Search among crystals with the rock-salt structure that contain fluorine for a given lattice parameter a

Among 9 crystals with the rock-salt structure that contain fluorine, we look for one with a lattice parameter a of 5.3335 Å, to within 0.0400 Å. Candidates are calculated one after another with r2SCAN in VASP 6.6.1. The candidates, with their known mean atomic mass:

| candidate | mean atomic mass (u) |
|---|---|
| KF | 29.05 |
| LiF | 12.97 |
| NaF | 20.99 |
| CsF | 75.95 |
| InF | 66.91 |
| TlF | 111.69 |
| AgF | 63.43 |
| RbF | 52.23 |
| AuF | 107.98 |

The choice is guided by earlier results for crystals with the rock-salt structure that contain fluorine: in these, a higher mean atomic mass mostly comes with a larger lattice parameter a.

We start with TlF. The result is 5.5597 Å. The value is above the target. The next candidate, CsF, has a lower mean atomic mass of 75.95 u and yields 6.0139 Å. Against expectation, CsF moved the result away from the target. The mean atomic mass alone does not determine the outcome. The search goes on. Since the value exceeds the target, we move to a lower mean atomic mass and take KF, whose mean atomic mass is 29.05 u. The result is 5.3163 Å. The tolerance is met, and the search ends with this crystal.